Calculations at the r2SCAN level with VASP 6.6.1 were used to find the biaxial strain in the (110) plane for which the density of CaSn3 (Cu3Au type) equals 6.35 g/cm³ to within 0.02 g/cm³. Only the settings -3, -1.5, 0, +1.5 and +3 % could be sampled in the calculations.

The search was started at 0 %, where 6.17 g/cm³ was found. The value obtained so far was too low. Since stretching a crystal usually lowers its density, the search moved to -1.5 %, which gave 6.29 g/cm³.

The result moved toward the target without reaching it. A run at -3 %, further in the same direction, gave 6.36 g/cm³. This is within the tolerance, and the search was therefore ended.